The question is which of 8 crystals that contain nickel has a density of 5.9 g/cm³, within 0.1 g/cm³. The density is calculated with vdW-DF3-opt1 in Quantum ESPRESSO, one candidate at a time.

The mean atomic mass is available for all candidates. The table shows it.

```
candidate              mean atomic mass (u)
AlNi (P2_13)                           42.8
ZrNiGe2 (P4/nmm)                       73.8
Al3CoNi2 (P-3m1)                       42.9
TaAlNi2 (Heusler)                      81.3
Al2Ni3Cu (P4/mmm)                      48.9
NiSiGe (half-Heusler)                  53.1
Ni2SiGe (P2_1)                         54.5
V3Ni2 (I4/mmm)                         54.0
```

Among crystals that contain nickel, a higher mean atomic mass mostly goes with a higher density. Earlier results show this. The search uses it as a guide.

The search starts with Ni2SiGe. The calculated density is 7.5 g/cm³. Since the value is too high, AlNi follows. Its mean atomic mass of 42.8 u is lower. The calculation gives 5.9 g/cm³. The condition is fulfilled by this crystal. No further candidates are examined.